For Ca (fcc), we look for the pressure at which the Fermi velocity comes to 2.609 ×10⁵ m/s within 0.040 ×10⁵ m/s. All runs use LDA and are done in CP2K. Runs can be done at 0, 1.5, 3 and 6 GPa, but not at any setting in between or beyond.

At 0 GPa, the first result is 3.493 ×10⁵ m/s. Starting at one end of the range gave a value above what we want. From here the search can only go one way, so we try 1.5 GPa. The result is 3.169 ×10⁵ m/s. A linear estimate from the last two runs points to about 4.1 GPa. We use 3 GPa, the nearest setting we can run, and obtain 2.920 ×10⁵ m/s. From a straight line through the two latest results, the target should be reached at about 4.9 GPa. Running at 6 GPa, the nearest option, gives 2.631 ×10⁵ m/s. That meets the target: at 6 GPa the result is 2.631 ×10⁵ m/s, after four runs in total.